Target elastic constant C44: a search among crystals that contain carbon

The question is which of 8 crystals that contain carbon has an elastic constant C44 of 91 GPa, within 4 GPa. We calculate the elastic constant C44 one candidate at a time with PBEsol in the unnamed code. The formation energy for each candidate is already known from earlier calculations:

| candidate | formation energy (eV/atom) |
|---|---|
| LuB2C2 (P4/mbm) | -0.4406 |
| ZrTa6C7 (R-3m) | -0.7341 |
| Ti3AlC (Pm-3m) | -0.6474 |
| V3Ga2WC2 (P3m1) | -0.4671 |
| Sc2PC2 (I4/mmm) | -0.5033 |
| TiNb2SiC4 (P3m1) | 0.0136 |
| Nb4CN2 (I-4m2) | -0.9747 |
| Zr2HfC (P6_3/mmc) | -0.4731 |

Earlier work on crystals that contain carbon gives a useful rule of thumb: higher formation energy, mostly lower elastic constant C44. That is what steers the next pick. Our first run is on Nb4CN2, which gives 110 GPa. The result is above target, so a higher formation energy is called for. Ti3AlC has -0.6474 eV/atom and comes out at 92 GPa. So this is the one, and the search ends here.